Using PET-OMat-S+D3(BJ) as run in UPET, calculations are performed for ZrHf2TiO8 (C222) at several values of the biaxial strain in the (001) plane until its density lies within 0.01 g/cm³ of 6.27 g/cm³. It should be kept in mind that the runs are restricted to the settings 0, +1.5, +3 and +4.5 %.

At 0 %, the first run gives a value of 6.42 g/cm³. Stretching a crystal usually lowers its density, as is known from physics. With the current value too high, this fixes the side on which the next setting lies, and +3 % was therefore run. Its result was 6.27 g/cm³. This is close enough to the target to end the search, which took two runs in total.